Dependence of the lattice parameter a of Be2SiSnAs4 (I-4) on share of As replaced by Sb

Target: a lattice parameter a of 5.4660 Å for Be2SiSnAs4 (I-4), to within 0.0200 Å. Variable: share of As replaced by Sb. Calculations: r2SCAN, VASP 6.6.1. Calculations are available only at 0, 25, 50, 75 and 100 %.

Run 1: 75 %, result 5.8388 Å. Above target, direction unknown. A second run at 100 % gives 5.9550 Å. The last step moved the value away from the target. The next run is therefore on the other side, at 50 %, and gives 5.7213 Å. Since the change was in the right sense but too small, 25 % is tried next, giving 5.6003 Å. The value moved toward the target without reaching it, so the setting is taken further, to 0 %. Result: 5.4773 Å. This meets the target within the tolerance. No further runs were made.